The question was which of 13 crystals of space group P3m1 that contain copper has a degree of spin polarisation near the Fermi level of 70 %, within 2 %. The degree of spin polarisation near the Fermi level was calculated with PBE in VASP, for one candidate at a time. Earlier calculations have already provided the volume per atom of every candidate. These values are listed here:

```
candidate  volume per atom (Å³)
NiCuPt                   13.122
CuAgPtIr                 15.016
Zn2CdCuO4                13.300
AlCo2Cu                  12.078
MgCuO2                   11.965
CoCuPd                   12.963
CoNiCu                   11.236
NaNiCuS2                 16.905
NaCoCuS2                 17.181
CoCu5Ag2                 13.489
MnCuSe2                  22.634
NiCu                     11.362
CoNiCu2                  11.428
```

The candidates were chosen with the help of earlier results for crystals of space group P3m1 that contain copper, in which a larger volume per atom mostly goes together with a lower degree of spin polarisation near the Fermi level.

The first calculation was done for NiCuPt and gave a degree of spin polarisation near the Fermi level of 63 %.

Too low a result was obtained, and the next candidate, MgCuO2, was picked for its smaller volume per atom of 11.965 Å³. Its result is 38 %.

The rule of thumb did not hold for MgCuO2: its result lies further from the target. So more than the volume per atom counts, and further candidates were calculated. To bring the result up, CoNiCu was taken next, as its volume per atom of 11.236 Å³ is smaller. It gave 69 %.

This lies within the tolerance, and the search was stopped after three runs, with this crystal as the result.